**Searching films that contain oxygen for a chosen ionisation energy**

So here's the problem: of 11 films that contain oxygen, which one has an ionisation energy of 5.3 eV, to within 0.1 eV? We'll compute the ionisation energy one candidate at a time, with revPBE in Quantum ESPRESSO 7.5. We took the structures as relaxed with PBEsol and then ran the calculations on them.

So before starting, here is the band gap of each candidate, as found in earlier calculations.

| candidate | crystal structure | film | band gap (eV) |
|---|---|---|---|
| Bi2SeO2(101) | I4/mmm | 11.1 Å | 1.443 |
| SiO2(100) | – | 10 Å, O at the surface | 4.742 |
| In2O3(0001) | R-3c | 9.7 Å | 1.588 |
| AlHO2(010) | Pnma | 7.1 Å | 4.036 |
| Ta2O5(010) | Pmmn | 19.5 Å | 1.034 |
| ZrTiPb2O6(010) | Amm2 | 16.0 Å | 2.551 |
| YVO4(110) | I4_1/amd | 10.1 Å | 2.828 |
| ZnCdO2(010) | Pmc2_1 | 18.0 Å | 0.376 |
| HfTiO4(001) | P-42_1m | 18.5 Å | 2.497 |
| HfO2(100) | P4_2/nmc | 10.7 Å | 3.860 |
| LaTaO4(110) | C2/m | 7.7 Å | 4.325 |

For films that contain oxygen, the band gap and the ionisation energy have mostly risen together in earlier results: a larger band gap, a higher ionisation energy. That tells us where to look next.

We start with In2O3(0001), and its ionisation energy comes out at 6.4 eV. Since that's too high, we look for a smaller band gap. For Ta2O5(010) the band gap is 1.034 eV, and the result is 5.5 eV. We're over the target, so the next candidate should have a smaller band gap. ZnCdO2(010) has 0.376 eV, and it comes out at 5.4 eV. That is within the tolerance, so this crystal is the one we were looking for, found after three runs.